## Search among crystals of three elements for a target volume per atom

Using PBE in VASP, we searched among 14 crystals of three elements for one whose volume per atom is 11.833 Å³, allowing a deviation of 0.500 Å³, and calculated the candidates one by one. The mean atomic mass of every candidate is already known and is listed in the table below.

```
candidate           mean atomic mass (u)
V10Ge6B (P-31m)                       56
GeSb2Te4 (I-4m2)                     118
ScVMo2 (P2/m)                         72
LiGeB4 (Pmmm)                         20
ZnCd5O6 (P2/m)                        60
Co2SiGe (P2_1)                        55
CoAuSi2 (Pmn2_1)                      78
Ni6Pd14Sb7 (R-3)                     100
Rb4Co7Ge2 (R-3m)                      69
LaOs3Pb2 (P6/mmm)                    187
TaV2Fe9 (P4/mmm)                      65
NiCu2Pt (P3m1)                        95
Zr3HfO8 (R-3m)                        48
Nd2Fe3Si2 (P2_1/c)                    73
```

Among crystals of three elements, a higher mean atomic mass has generally gone together with a larger volume per atom in earlier results, so the search was steered accordingly.

The search opened with LiGeB4, which gave 9.555 Å³.

Since the value lay below the target, the next candidate was Zr3HfO8, which has a higher mean atomic mass of 48 u, and its calculation returned 11.098 Å³.

A straight line through the last two results puts the target at a mean atomic mass of about 61 u. Of the remaining candidates, ZnCd5O6 comes nearest with 60 u, and it gave 13.101 Å³.

Drawing a straight line through the two most recent results points to a mean atomic mass of roughly 52 u. Among the candidates left, Co2SiGe lies closest, at 55 u, and its calculation returned 11.653 Å³.

The calculation for Co2SiGe gave 11.653 Å³, which satisfies the target of 11.833 Å³. In total the search took four runs.